To identify a crystal with a change in volume per atom of −0.538 % (tolerance 0.090 %) among 10 zinc-doped crystals, MACE-MPA-0+D3(BJ) calculations were run in MACE for one candidate at a time. Values of the distance to the site's neighbours from earlier calculations are given for all candidates in the table that follows.

| candidate | crystal structure | defect | mean distance to neighbours (Å) |
|---|---|---|---|
| Al2GaN3 | Cm | Zn-doped, cell of 36 atoms | 2.016 |
| InAgO2 | R-3m | Zn-doped, cell of 28 atoms | 2.138 |
| MgSiN2 | Pna2_1 | Zn-doped, cell of 32 atoms | 2.068 |
| AlGaIn2Sb4 | Amm2 | Zn-doped, cell of 32 atoms | 2.643 |
| Sc3AlGa2N6 | P3m1 | Zn-doped, cell of 36 atoms | 2.094 |
| Li5NbO5 | C2/m | Zn-doped, cell of 33 atoms | 2.105 |
| Mg4GeSnO8 | P3m1 | Zn-doped, cell of 28 atoms | 2.234 |
| InSe | R3m | Zn-doped, cell of 28 atoms | 2.549 |
| Al4TeSeS2 | P3m1 | Zn-doped, cell of 32 atoms | 2.433 |
| NbAlO4 | Pnc2 | Zn-doped, cell of 24 atoms | 2.128 |

The choice was guided by earlier results for zinc-doped crystals, in which a larger distance to the site's neighbours mostly went with a smaller change in volume per atom. Starting with Zn-doped Li5NbO5, we obtained 1.023 %. The next candidate, Zn-doped Al4TeSeS2, was chosen for its larger distance to the site's neighbours of 2.433 Å, because the previous value was too high. It gave −0.456 %. This crystal was therefore the one sought, and the search ended.